**Finding the pressure at which ZrB2 (P6/mmm) reaches a target change in volume per atom**

The aim of this numerical experiment is to find the pressure at which the change in volume per atom of ZrB2 (P6/mmm) reaches −3.087 %, within 0.200 %, using LDA calculations in SIESTA. Runs are available at 2.5, 5, 7.5 and 10 GPa and at no other setting.

At 10 GPa, the starting point of the search, the result is −3.470 %.

With the first run placed at the outermost setting and its result below the target, every remaining candidate lies on one side. The next step is 7.5 GPa, and it gives −2.657 %.

The search ends without a setting that satisfies the tolerance. Settings 7.5 GPa and 10 GPa are neighbours and their results enclose the target of −3.087 %, yet both miss it by more than allowed. Interpolating linearly between them places the target near 8.8 GPa, while the closest actual result, −3.470 %, belongs to 10 GPa.